Calculations with LDA+U in SIESTA are used to answer one question: at which pressure does LiV4BiO12 (P-1) reach a mean nearest-neighbour distance of 1.777 Å, within 0.001 Å? The choice is restricted. Runs are possible at 0, 2.5, 5, 7.5 and 10 GPa, and not at values in between.

At 0 GPa, the starting point, the value comes out as 1.788 Å.

Here the result is too high. Since pressure usually brings the atoms closer together, we can tell where to look rather than guess. The next run uses 2.5 GPa, and it yields 1.782 Å.

Drawing a straight line through the last two results, we expect the target near 4.6 GPa. We run at 5 GPa, the closest setting available, and obtain 1.776 Å.

This meets the target of 1.777 Å within the tolerance. The search took three runs.